Which strain along [111] under uniaxial stress gives SrSnO3 (cubic perovskite) a minimum direct gap of 2.041 eV, to within 0.010 eV? TPSS runs in VASP settle this. The accessible settings are limited to -2, -1, 0, +1 and +2 %.

The search starts at −2 %, which gives 2.265 eV. An extreme setting was tried first, and its value is too high. The search therefore moves to the remaining side, starting with 0 %, which yields 2.238 eV. The step helped but did not reach the target. A run further on, at +1 %, yields 2.145 eV. Drawing a straight line through the last two results puts the target near +2.1 %. The run at +2 %, the nearest setting, gives 2.039 eV. This matches the target of 2.041 eV within the tolerance, so the search ends after four runs.